The question is simple: for which share of S replaced by Se does the mean nearest-neighbour distance of LiSbS2 (P2_1/m) come to 2.6083 Å, within a margin of 0.0100 Å? Calculations with PET-OMat-S in UPET supply the answer. The calculations can only be run at a fixed set of settings, however: 0, 25, 50 and 75 %.

A first calculation at 75 % comes out at 2.6386 Å.

The search began at an extreme setting, and the result came out too high. That leaves settings on one side only. Trying 50 % next gives 2.5861 Å. Neither 50 % nor 75 % will do, although the target of 2.6083 Å sits between their results. These are neighbouring settings, so nothing in between is available. The best that can be offered is 50 %, at 2.5861 Å, while a linear estimate places the ideal setting near 61 %.